We look for a crystal among 15 crystals of space group P-4m2 that contain phosphorus with a lattice parameter a of 3.39 Å, to within 0.01 Å. Each run covers one candidate, with GFN1-xTB in tblite.

The mean atomic mass of each candidate is already known:

| candidate | mean atomic mass (u) |
|---|---|
| Al4AsP3 | 34.47 |
| Ga4AsP3 | 55.84 |
| AlGaAsP | 50.65 |
| InB3P4 | 33.89 |
| AlGaIn2P4 | 56.28 |
| Ga2AsP | 61.34 |
| GaInAsP | 72.61 |
| In3AsP2 | 80.22 |
| GaIn3P4 | 67.26 |
| Al3GaIn2P6 | 47.18 |
| In4AsP3 | 78.39 |
| Al3InP4 | 39.96 |
| In6AsP5 | 76.56 |
| Al3AsP2 | 36.30 |
| Al2AsP | 39.96 |

Earlier results for crystals of space group P-4m2 that contain phosphorus show that those with a higher mean atomic mass mostly have a larger lattice parameter a. This guides the choice. Starting with Ga2AsP, we obtain a lattice parameter a of 4.04 Å. This is too high, so next is a crystal with a lower mean atomic mass: InB3P4, with 33.89 u. It gives 3.39 Å. That matches the target of 3.39 Å, so this crystal is the one sought. The search ends after two runs.